Among 13 crystals of space group P-4m2, I looked for one with a shear modulus of 30 GPa within 4 GPa, calculating the shear modulus with PBEsol in VASP 6.6.1 for one candidate at a time. The volume per atom of every candidate is known from earlier calculations and is given in the following table.

| candidate | volume per atom (Å³) |
|---|---|
| Cu2BrCl | 20.136 |
| GaAlN2 | 10.915 |
| Sr2CdSe2F2 | 21.768 |
| Co2NF | 9.992 |
| TlCuSe2 | 25.206 |
| Na2MgZnAs2 | 21.156 |
| Cd4Te3Se | 32.653 |
| ZrTiPd2Sn2 | 20.105 |
| Zn2TeSe | 25.115 |
| Hg4Te3Se | 33.186 |
| Al3InAs2N2 | 16.417 |
| Nb2Co2SiGe | 14.680 |
| ZnCuS2 | 18.019 |

Within crystals of space group P-4m2, earlier calculations show that the shear modulus mostly moves against the volume per atom, such that a larger volume per atom means a lower shear modulus. The search followed this trend.

I started the search with Hg4Te3Se, whose shear modulus came out as 14 GPa.

This is too low, so I turned to a crystal with a smaller volume per atom: Cd4Te3Se, whose volume per atom is 32.653 Å³. It gave 14 GPa.

With the result too low, I selected TlCuSe2, which has a smaller volume per atom of 25.206 Å³. It yielded 19 GPa.

That is too low. Moving to a smaller volume per atom, I calculated Sr2CdSe2F2, whose volume per atom is 21.768 Å³, and found 28 GPa.

With 28 GPa, Sr2CdSe2F2 lies within the tolerance of the target. The search took four runs.